We want the share of Te replaced by S at which ZnTe (zinc blende) has a density of 4.0 g/cm³, within 0.1 g/cm³. The calculations for this are done with PBE in SIESTA. The available settings are 0, 25, 50, 75 and 100 %, and runs can only be done at these values.

For a start, we try 75 %, which gives 4.6 g/cm³. This value is above the target. With only one run, we cannot yet tell which direction helps, so we try 100 % next and get 4.0 g/cm³. This falls within the tolerance, so the search is finished.